Aim: find the pressure at which CsRbPtCl6 (F-43m) has a minimum direct gap of 1.530 eV (tolerance 0.020 eV). Method: revPBE, run in GPAW. Before these runs the structures were relaxed with a different method, PBE. Possible settings for the runs: 0, 1.5, 3, 4.5 and 6 GPa only.

Starting at 3 GPa gives 1.713 eV. Since the value is too high and one run cannot show the trend, a run at 6 GPa follows. It gives 1.536 eV. Inside the tolerance, so search finished. Total: two runs.